## Selection by maximum zone-centre phonon frequency without LO shift among crystals that contain cobalt

Which of 13 crystals that contain cobalt has a maximum zone-centre phonon frequency without LO shift of 250.8 cm⁻¹, within 10.0 cm⁻¹? To answer this, the maximum zone-centre phonon frequency without LO shift is computed for each candidate in turn, with PET-OMat-S in UPET.

The candidates and their known mean atomic mass are listed below.

```
candidate   structure  mean atomic mass (u)
ZrTi2CoSi4       Pmm2                    45
VFe5Co4        P4/mmm                    57
MnCo7          P4/mmm                    58
GdMgCo4         F-43m                    70
MnCoCu5Pd        Pmm2                    67
Al2Co3Cu3        R-3m                    53
ZrVCo4Si4        C2/m                    49
CoCuPt2         P-6m2                   128
CoRh          WC type                    81
MnCo2Ni          Pmma                    58
NbCo2ReP2      Pmn2_1                    76
CaCoF6           R-3m                    27
Co3Ni3Pt2        P4mm                    93
```

The choice was guided by a trend found in earlier results for crystals that contain cobalt: where the mean atomic mass is higher, the maximum zone-centre phonon frequency without LO shift is mostly lower.

The search begins with ZrTi2CoSi4, which gives 393.4 cm⁻¹. This result is too high, so a crystal with a higher mean atomic mass is taken next: NbCo2ReP2, with 76 u. It gives 433.1 cm⁻¹. NbCo2ReP2 does not follow the rule of thumb, as its result lies further from the target. Factors other than the mean atomic mass thus contribute. The search proceeds. To lower the result, a candidate with a higher mean atomic mass is selected: CoCuPt2 (128 u), giving 238.6 cm⁻¹. Since the result is too low, Co3Ni3Pt2 is chosen next for its lower mean atomic mass of 93 u. Its calculated value is 238.7 cm⁻¹. The value falls short of the target. The next candidate therefore has a lower mean atomic mass: CoRh, at 81 u, which gives 256.2 cm⁻¹. As the result lies within the tolerance, the search ended with this crystal.